Finding the biaxial strain in its plane that gives GaS (single layer) a chosen maximum zone-centre phonon frequency without LO shift

The aim is to find the biaxial strain in its plane at which the maximum zone-centre phonon frequency without LO shift of GaS (single layer) reaches 349.0 cm⁻¹, within 1.0 cm⁻¹. Calculations with WC in SIESTA 5.4.2 answer this. Each calculation must use one of the settings -1.2, 0, +1.2 and +2.4 %. Settings outside this list are not available.

The first run, at 0 %, gives 365.2 cm⁻¹. This value is too high. A single run does not show which way to go, so a second run is made at -1.2 %. It gives 373.0 cm⁻¹. A linear estimate from the last two results points to about +2.5 %. The run at +2.4 %, the closest available setting, gives 349.0 cm⁻¹. The target was 349.0 cm⁻¹, and this result lies within the tolerance. The search therefore ends.